A density of 6.6 g/cm³, within 0.4 g/cm³, is looked for among 15 crystals that contain carbon. Candidates are calculated singly with PBE in Quantum ESPRESSO.

Known values of mean atomic mass for all candidates are given in the following table.

```json
[
  {"candidate": "GeC7", "structure": "Amm2", "mean atomic mass (u)": 19.59},
  {"candidate": "Ta3CN2", "structure": "Amm2", "mean atomic mass (u)": 97.15},
  {"candidate": "TaW2CN2", "structure": "P-6m2", "mean atomic mass (u)": 98.11},
  {"candidate": "Si4GeC5", "structure": "Cm", "mean atomic mass (u)": 24.50},
  {"candidate": "Nb2VCN2", "structure": "I4/mmm", "mean atomic mass (u)": 46.13},
  {"candidate": "GeSiC2", "structure": "P3m1", "mean atomic mass (u)": 31.18},
  {"candidate": "TaSiC2", "structure": "P6_3mc", "mean atomic mass (u)": 58.26},
  {"candidate": "TiC", "structure": "P6_3/mmc", "mean atomic mass (u)": 29.94},
  {"candidate": "Zr2Hf3CN4", "structure": "R3m", "mean atomic mass (u)": 78.60},
  {"candidate": "Sc2Cu3Ru3C2", "structure": "Pmmm", "mean atomic mass (u)": 60.78},
  {"candidate": "Ta2NbCN2", "structure": "P3m1", "mean atomic mass (u)": 82.47},
  {"candidate": "Ti3Nb2C2N3", "structure": "R3m", "mean atomic mass (u)": 39.55},
  {"candidate": "TiCrCN", "structure": "Cm", "mean atomic mass (u)": 31.47},
  {"candidate": "Ta2NbC3", "structure": "P-6", "mean atomic mass (u)": 81.81},
  {"candidate": "SiGeSn2C2N8", "structure": "Pm", "mean atomic mass (u)": 33.87}
]
```

The candidates were chosen with the help of a trend seen in earlier results for crystals that contain carbon: where the mean atomic mass is higher, the density is mostly higher as well.

A first calculation for TaSiC2 yields 7.8 g/cm³.

The result is above the target. Nb2VCN2, whose mean atomic mass is lower (46.13 u), is calculated next, and 7.3 g/cm³ is obtained.

Fitting a straight line to the last two results gives a mean atomic mass of about 29.15 u. So TiC is next, at 29.94 u. Its result is 4.1 g/cm³.

Following a straight line through the last two results, a mean atomic mass of about 42.59 u should fit. Ti3Nb2C2N3, with 39.55 u, is the nearest remaining and gives 6.4 g/cm³.

With this, the sought crystal is found, and no further candidates were calculated.